# Screening of crystals of space group I-4m2 for a target effective hole mass

Calculations with GLLB-SC in GPAW are performed on one candidate at a time to find which of 11 crystals of space group I-4m2 has an effective hole mass of 0.103 mₑ, within 0.020 mₑ. Prior to these calculations, the structures were relaxed with PBEsol.

Values of the minimum direct gap are available from earlier calculations for all candidates and are collected in the table below.

| candidate | minimum direct gap (eV) |
|---|---|
| MgZn2S3 | 4.33 |
| Al2GaSb3 | 1.29 |
| Cd2HgSeS2 | 1.18 |
| MgZn2O3 | 3.47 |
| Al2GaAs3 | 2.19 |
| Ga2InP3 | 2.18 |
| Si2Ge3Sn | 0.50 |
| Mg3Te2Se | 4.23 |
| TiSi2C3 | 1.75 |
| Zn3Te2Se | 1.89 |
| Mg3Te2S | 4.20 |

Among crystals of space group I-4m2, a larger minimum direct gap has been found in earlier results to go mostly with a larger effective hole mass, and the selection was guided accordingly.

The first crystal examined is TiSi2C3, and its effective hole mass is 0.754 mₑ.

The result lies above the target. Accordingly, Si2Ge3Sn, whose minimum direct gap of 0.50 eV is smaller, is calculated next and gives 0.104 mₑ.

The target of 0.103 mₑ is reached within the tolerance, and the search was completed after two runs with this crystal.